**Lattice parameter a of MgSnS2 (P4/nmm) as a function of pressure**

For MgSnS2 (P4/nmm), the pressure is sought that gives a lattice parameter a of 4.82 Å to within 0.01 Å. Each setting is evaluated with r2SCAN+rVV10 in the unnamed plane-wave code. Because the runs were restricted to 0, 2, 4 and 6 GPa, intermediate settings are not considered here.

A first calculation is made at 0 GPa and gives 4.90 Å. As the result is too high and pressure usually shortens the lattice parameters, the search moves to 2 GPa. That run gives 4.87 Å. According to a linear estimate from the last two runs, the target lies at about 5.3 GPa. A run at the nearest available setting, 6 GPa, gives 4.79 Å. From a straight line through the latest two points, the target is expected at about 4.5 GPa. The next run therefore uses 4 GPa, the closest available setting, and yields 4.83 Å. The result is close enough to the target value of 4.82 Å, so the search ends after four runs.